**Biaxial strain in the (110) plane needed for a chosen volume per atom in Co (fcc)**

We look for the biaxial strain in the (110) plane at which Co (fcc) has a volume per atom of 11.06 Å³, within 0.01 Å³. The runs use MEAM in LAMMPS. The available settings are -0.5, 0, +0.5 and +1 %. No other settings can be run.

A first calculation at +1 % returns 11.20 Å³.

Because stretching a crystal usually gives it more volume, a result that is too high calls for a move toward 0 %. That run gives 11.06 Å³.

At 0 %, the value is 11.06 Å³, close enough to 11.06 Å³. Total: two runs.